The question is at which biaxial strain in the (001) plane the volume per atom of SnS2 (Fd-3m) reaches 24.603 Å³, within 0.030 Å³. Calculations with PBE in VASP answer it. The permitted settings are 0, +0.75, +1.5 and +2.25 %. Runs at other settings are not possible.

A first calculation at 0 % yields 24.422 Å³.

The value so far is too low. It is known that stretching a crystal usually gives it more volume. The next setting is chosen on the side this points to. That setting is +0.75 %. It gives 24.622 Å³.

This lies within the tolerance, and the search ends.